We look for the pressure that gives Pt2Si (I4/mmm) a change in volume per atom of -3.211 %, within 0.100 %. Each run is a PBEsol calculation in GPAW. Runs were possible at a fixed set of settings only. These were 2, 4, 6 and 8 GPa.

At 6 GPa, the calculation gives -2.473 %.

That is too high. One run does not show which way to go, so we try 2 GPa. It gives -0.866 %.

A linear estimate from the last two results points to about 7.8 GPa. We run the closest setting, 8 GPa, and get -3.221 %.

That meets the target of -3.211 %, so the search is over.